# Finding the biaxial strain in the (111) plane that gives SiC (zinc blende) a chosen density

The question here is at which biaxial strain in the (111) plane the density of SiC (zinc blende) comes within 0.004 g/cm³ of 3.214 g/cm³. I answered it with CAM-B3LYP calculations in VASP. My runs can be set up at -0.5, 0, +0.5 and +1 % and nowhere else.

My first run was at 0 %, and the result is 3.241 g/cm³.

The current value is too high. From physics, stretching a crystal usually lowers its density. The next setting is therefore +1 %, and there the value is 3.183 g/cm³.

Taking the last two runs and joining them by a straight line gives about +0.47 % for the target. Running +0.5 %, the closest available, gives 3.212 g/cm³.

The result meets the target of 3.214 g/cm³ within the tolerance, so the search ends after three runs.